### The share of N replaced by C at which YScAl4N6 (Cm) reaches the gap between filled and empty levels I was after

Using PBEsol0 in VASP 6.6.1, I looked for the share of N replaced by C at which the gap between filled and empty levels of YScAl4N6 (Cm) equals 1.4 eV to within 0.2 eV. I used crystal structures that had already been relaxed with PBE. I could only run the calculations at 0, 5.56, 8.33 and 16.67 %, so the answer has to come from those settings.

I started at 8.33 % and got 2.0 eV.

The result is too high, and I do not yet know which way to turn. At 16.67 %, I get 1.5 eV.

Since this is within the tolerance, there was no need for another run.